Formation energy search among crystals of four elements

The formation energy of 13 crystals of four elements is calculated one by one with PBEsol (unnamed code) until one reaches -2.0969 eV/atom within 0.1000 eV/atom.

Volume per atom for each candidate, from earlier calculations:

```
candidate            volume per atom (Å³)
ZrHfTi2N4 (Pmm2)                     10.5
Nb3SnPb2O9 (P-3m1)                   13.1
CdHg2Se2S (Cmc2_1)                   27.4
InAgHg2Te4 (I-42m)                   33.7
Na2AgPdF6 (Fm-3m)                    15.4
CaZnGaPt (R3m)                       20.3
Ti2NbVO8 (Immm)                      10.6
LuCrAsS (P4/nmm)                     19.0
KLiTa2O6 (R32)                       12.0
Tl2CuAgS4 (I-4)                      23.3
CsKPb2I6 (P4/mmm)                    48.9
NiPtSiGe (Pmn2_1)                    14.1
CoCu2Au3Sn6 (P-3m1)                  20.0
```

Earlier results for crystals of four elements show that a larger volume per atom mostly goes with a higher formation energy. This guides the choice of candidates here.

1. Start with Ti2NbVO8: -2.8339 eV/atom.
2. To bring the result up, LuCrAsS is calculated next, with a larger volume per atom of 19.0 Å³. It gives -0.8527 eV/atom.
3. Linear estimate puts the volume per atom at about 13.7 Å³, so NiPtSiGe (14.1 Å³) is next. It gives -0.5429 eV/atom.
4. Against the heuristic: NiPtSiGe is further from the target. Volume per atom is not all that counts. Continuing. Since the result is too high, we move to KLiTa2O6, whose volume per atom of 12.0 Å³ is smaller. Its result is -2.6836 eV/atom.
5. Below target, so larger volume per atom next: Nb3SnPb2O9, volume per atom 13.1 Å³, gives -2.0272 eV/atom.

That meets the target of -2.0969 eV/atom, so this crystal is the one looked for. Stopped after five runs.